For CdS (wurtzite), we look for the biaxial strain in the (0001) plane giving a density of 4.89 g/cm³, accepting results within 0.01 g/cm³. The calculations use PBEsol in VASP. The permitted settings are fixed at -1, 0, +1 and +2 %, and no other values can be requested.

A first calculation at 0 % returns 4.83 g/cm³.

At this point the result is too low. It is known that stretching a crystal usually lowers its density, so the search moves to -1 %, obtaining 4.89 g/cm³.

The result is close enough to 4.89 g/cm³, and the search stops here after two runs.